This record follows a search through 9 silicon-doped crystals that contain nitrogen for a substitution energy of 1.668 eV, within 0.200 eV. Each candidate is calculated in turn with PBEsol, using the unnamed code. We already have the change in volume per atom of every candidate from earlier calculations. These values are:

| candidate | crystal structure | defect | change in volume (%) |
|---|---|---|---|
| SrN6 | Fddd | Si-doped, cell of 42 atoms | 2.42 |
| Ge3N4 | P31c | Si-doped, cell of 28 atoms | -1.36 |
| In3P2N | P3m1 | Si-doped, cell of 24 atoms | 4.08 |
| GaInN2 | Cm | Si-doped, cell of 36 atoms | -0.48 |
| TaNbAl2N4O2 | P1 | Si-doped, cell of 30 atoms | 3.63 |
| GaAl3N4 | Pm | Si-doped, cell of 32 atoms | 0.18 |
| AlGa7N8 | Cm | Si-doped, cell of 48 atoms | 3.14 |
| Zr2CN | R-3m | Si-doped, cell of 32 atoms | 2.90 |
| Al2Ga4P5N | C2 | Si-doped, cell of 36 atoms | -0.32 |

The choice is guided by what earlier results show for silicon-doped crystals that contain nitrogen: where the change in volume per atom is larger, the substitution energy is mostly higher as well.

1. First we calculate Si-doped AlGa7N8, which gives 5.628 eV.
2. The value is too high, which points to a smaller change in volume per atom. The next choice, Si-doped GaInN2 at -0.48 %, yields -0.719 eV.
3. Drawing a straight line through the last two results, we expect the target near a change in volume per atom of 0.88 %. Si-doped GaAl3N4, with 0.18 %, is the nearest remaining candidate and gives 2.638 eV.
4. A straight line through the two latest results meets the target at a change in volume per atom of about -0.01 %, so the next candidate is Si-doped Al2Ga4P5N, at -0.32 %. It yields 1.349 eV.

No candidate was found. Going by the results collected and the rule used to choose candidates, a crystal that meets the target would have a change in volume per atom between -0.32 % and 0.18 %. None of the candidates still untried falls there. The best result, 1.349 eV, belongs to Si-doped Al2Ga4P5N.